Among 10 crystals of space group I4/mmm that contain silver, one with a net spin moment per atom of 1.3 μB, to within 0.1 μB, is sought. Each candidate is calculated in turn with PBE in VASP 6.6.1.

Below is the volume per atom of each candidate, taken from earlier calculations.

| candidate | volume per atom (Å³) |
|---|---|
| Ta4Al3Co8Ag | 13.34 |
| Co3Ag | 12.60 |
| PrAg2Si2 | 19.45 |
| MnNi4Ag3 | 13.76 |
| V3Ag4Si6 | 15.23 |
| TmAg2B2C | 14.03 |
| MnAl4Ag | 17.61 |
| V2AgPd2Sb4 | 21.62 |
| Co2NiAg | 12.62 |
| CoAgAu2 | 16.46 |

The choice among crystals of space group I4/mmm that contain silver is guided by earlier results. Within crystals of space group I4/mmm that contain silver, a larger volume per atom mostly comes with a smaller net spin moment per atom.

1. The search starts with Co2NiAg, which gives 1.0 μB.
2. Since the value is below the target, Co3Ag is chosen for its smaller volume per atom of 12.60 Å³. Its result is 1.3 μB.

This is the crystal sought. The search took two runs.